At which biaxial strain in the (001) plane does the mean nearest-neighbour distance of Co2Ni2Si3Ge (Pm) reach 2.285 Å, within 0.001 Å? Calculations with PBE in VASP can answer this. Runs were possible at a fixed set of settings only. These were -1.5, -1, -0.5 and 0 %.

The first run is at 0 %. It gives 2.293 Å. The current value is too high. Here the physics helps, since stretching a crystal usually moves its atoms apart. The next setting is therefore -1 %. It gives 2.287 Å. Fitting a straight line to the last two runs gives about -1.33 %. So the next run is at -1.5 %. It gives 2.284 Å. That is within the tolerance, and the search ends.